Finding a chosen volume per atom among crystals of space group Imm2 that contain germanium

Which of 11 crystals of space group Imm2 that contain germanium has a volume per atom of 16.79 Å³, within 0.50 Å³? The volume per atom is calculated for one candidate at a time. The calculations use PBEsol in VASP.

Each candidate comes with a known mean atomic mass. The values are listed here.

\begin{tabular}{lr}
\hline
candidate & mean atomic mass (u) \\
\hline
Ge5Te2Se2S & 80.8 \\
SiGeSn2Se8 & 80.8 \\
Mg2GeH2O5 & 20.3 \\
VZn2Ge2 & 65.4 \\
VMo3Si4Ge4 & 61.8 \\
Si4Ge5Pb & 68.3 \\
Ge2SnSeS2 & 67.8 \\
Li2GeTe3 & 78.2 \\
GeSnPb4C4 & 106.8 \\
SiGe2SnO8 & 35.0 \\
VW3Si7Ge & 72.6 \\
\hline
\end{tabular}

The choice is guided by earlier results. In crystals of space group Imm2 that contain germanium, the mean atomic mass and the volume per atom mostly rise together. A higher mean atomic mass points to a larger volume per atom.

The first calculation is for Si4Ge5Pb. It gives a volume per atom of 22.99 Å³.

The value is too high. The next crystal, SiGe2SnO8, has a lower mean atomic mass: 35.0 u. It gives 9.71 Å³.

A linear estimate points to a mean atomic mass of roughly 52.8 u. Of the remaining crystals, VMo3Si4Ge4 is closest, with 61.8 u. The calculation gives 13.90 Å³.

The result is below the target. A crystal with a higher mean atomic mass is needed. Ge2SnSeS2 has a mean atomic mass of 67.8 u, and it gives 21.56 Å³.

A linear estimate from the last two results gives a mean atomic mass of about 64.1 u. VZn2Ge2 is nearest among those left. Its mean atomic mass is 65.4 u, and it gives 16.66 Å³.

This is the crystal we were looking for.